Using PET-OMat-S in UPET 0.3.1, we search for the share of Zn replaced by Cd at which Zn3WN4 (Pmn2_1) has a longitudinal speed of sound of 4.832 km/s, to within 0.040 km/s. Calculations are available only at 16.7, 66.7, 83.3 and 100 %.

Starting at 83.3 %, we obtain 4.694 km/s. A single run leaves the direction open, and the value is below the target. We therefore calculate at 16.7 % as well and obtain 5.301 km/s. Drawing a straight line through the last two results gives about 68 % for the target. At 66.7 %, the nearest setting available, the result is 4.835 km/s. The target of 4.832 km/s is thus met within the tolerance, and the search stops here.